This entry follows a search among 11 crystals of space group P-4m2 for an effective electron mass of 0.05 mₑ, to within 0.01 mₑ. Each candidate was calculated in turn with LAK in VASP 6.6.1.

Previous calculations already provide the band gap for all candidates. They are collected in the table.

| candidate | band gap (eV) |
|---|---|
| GaInN2 | 0.821 |
| YGaN2 | 1.060 |
| GaBP2 | 1.103 |
| GaInAsP | 1.021 |
| Zn2SeS | 2.443 |
| GaAlAs2 | 1.660 |
| LaTaO4 | 2.603 |
| Al2SbAs | 1.319 |
| InBN2 | 1.265 |
| GePbC2 | 0.374 |
| AlInAs2 | 1.351 |

Earlier data on crystals of space group P-4m2 point the way here. Those with a larger band gap mostly show a larger effective electron mass.

First in line is GaBP2. Its effective electron mass is 0.27 mₑ. The result lies above the target. We therefore moved to a smaller band gap and tried GePbC2 (0.374 eV), which gives 0.05 mₑ. This crystal is the one we were looking for, so the search stops here.